# Searching films that contain arsenic for a given electron affinity

Among 10 films that contain arsenic, which one has an electron affinity of 4.06 eV to within 0.04 eV? I find out by calculating candidates one by one with LDA, in GPAW. Before these calculations I relaxed the crystal structures with a different method, PBEsol.

For each candidate, the table gives its band gap from earlier calculations.

```json
[
  {"candidate": "Ga2SbAs(110)", "crystal structure": "–", "film": "9 Å, As at the surface", "band gap (eV)": 0.539},
  {"candidate": "Ga2In2SbAsN2(11-20)", "crystal structure": "–", "film": "7 Å, Sb at the surface", "band gap (eV)": 0.172},
  {"candidate": "AlGa2As2P(010)", "crystal structure": "Imm2", "film": "11.9 Å", "band gap (eV)": 0.920},
  {"candidate": "Al4As3P(10-10)", "crystal structure": "–", "film": "14 Å, P at the surface", "band gap (eV)": 1.514},
  {"candidate": "Al2GaSbAs2(11-20)", "crystal structure": "P3m1", "film": "8.3 Å", "band gap (eV)": 0.826},
  {"candidate": "CaLiGaAs2(11-20)", "crystal structure": "P3m1", "film": "6.2 Å", "band gap (eV)": 0.659},
  {"candidate": "GaInAsN(11-20)", "crystal structure": "P3m1", "film": "5.6 Å", "band gap (eV)": 0.420},
  {"candidate": "Al2GaAs3(11-20)", "crystal structure": "P3m1", "film": "6.0 Å", "band gap (eV)": 0.241},
  {"candidate": "AlGaAsN(11-20)", "crystal structure": "P3m1", "film": "7.1 Å", "band gap (eV)": 0.477},
  {"candidate": "AlIn4As2P3(010)", "crystal structure": "Cm", "film": "4.2 Å", "band gap (eV)": 1.710}
]
```

For films that contain arsenic, earlier results show that a smaller electron affinity mostly comes with a larger band gap. This guides my choice among the candidates.

A first calculation, for AlIn4As2P3(010), gives an electron affinity of 3.77 eV. That is too low, so I turn to a crystal with a smaller band gap: Al4As3P(10-10), whose band gap is 1.514 eV. It gives 4.05 eV. With this result the crystal matches the target, and I stop.